Which of 13 crystals that contain lutetium has a formation energy of -2.6269 eV/atom, within 0.1000 eV/atom? The formation energy is calculated with PBEsol in SIESTA for one candidate at a time. Values of the volume per atom for all candidates are available from earlier calculations and appear below.

```
candidate,structure,volume per atom (Å³)
LuTaN2,P6_3/mmc,11.413
LaLuAl2O6,Imm2,10.467
BaLu2Ta,P-6m2,27.105
LuAl2BiO6,P4/mmm,10.264
LuVGe4,F222,16.779
Lu2Pd2Sn,P4/mbm,20.327
LuAuO2,P6_3/mmc,15.486
LuYAl6,P4/mmm,18.253
LiLu2Pt,Heusler,19.495
LuAlO3,P2_1/m,11.225
Lu3GaO6,Cm,13.175
Lu2MgGa,Heusler,21.832
LuTa2AlSe8,Cm,25.813
```

Among crystals that contain lutetium, a larger volume per atom has mostly gone with a higher formation energy in earlier results, and this guides the search.

1. For LuTaN2, the first candidate, the result is -1.9382 eV/atom.
2. Too high a result calls for a smaller volume per atom, and LuAl2BiO6, with 10.264 Å³, gives -2.6865 eV/atom.

The crystal thus meets the target within the tolerance, and the search ended.